A search over share of Ag replaced by Pd for a chosen volume per atom of CoAg (R-3m)

For CoAg (R-3m), the question was at which share of Ag replaced by Pd its volume per atom would equal 14.01 Å³, to within 0.05 Å³. Runs with EAM in LAMMPS were made to answer it. Only the settings 0, 25, 50, 75 and 100 % were available for the runs.

A first run was made at 0 % and gave 14.30 Å³. At the outermost setting the value was too high. This left the settings on one side only, and of these 50 % was taken next. It gave 13.72 Å³. A straight line through the last two runs reached the target at about 25 %. The nearest available setting was 25 %, which gave 13.99 Å³. Since this fell within the tolerance, the search stopped after three runs.